Finding the biaxial strain in the (0001) plane at which MgCO3 (R-3c) reaches a given band gap

We want to find the biaxial strain in the (0001) plane that brings the band gap of MgCO3 (R-3c) to 8.559 eV, with a tolerance of 0.006 eV, using GLLB-SC calculations in GPAW. The calculations were done on structures relaxed beforehand with a separate method, PBEsol. Runs are available only at -1.5, -0.75, 0, +0.75 and +1.5 %, and no intermediate settings may be used.

Our first run is made at 0 %, and it gives 8.514 eV. That lies too low, but with only one result we cannot yet tell which way to move. A second run at +0.75 % gives 8.546 eV. The last step went the right way but not far enough, so we continue further to +1.5 %. This gives 8.575 eV. No available setting meets the tolerance. The target of 8.559 eV lies between the results for the neighbouring settings +0.75 % and +1.5 %, but both miss it by too much. Of the two, +0.75 % comes closest, giving 8.546 eV, and a straight-line interpolation between them places the target at about +1.09 %.